Task: find the number of layers at which the band gap of SnS2 (P6_3mc) reaches 2.727 eV, within 0.020 eV. Calculations use PBE0@PBE in GPAW. Relaxation of the structures had been done separately with PBE+D3(BJ). Runs can only be made at the following settings: 1, 2, 3 and 4 layers.

Starting at 2 layers, the result is 2.930 eV. Too high. With one point the trend is unknown, so 3 layers is tried next, giving 2.854 eV. Not far enough yet. At 4 layers, further along, the value is 2.731 eV. That meets the target of 2.727 eV within the set tolerance, so no further runs are needed.

For reference, the following table gives every run made so far, in chronological order.

| layers | band gap (eV) |
|---|---|
| 2 | 2.930 |
| 3 | 2.854 |
| 4 | 2.731 |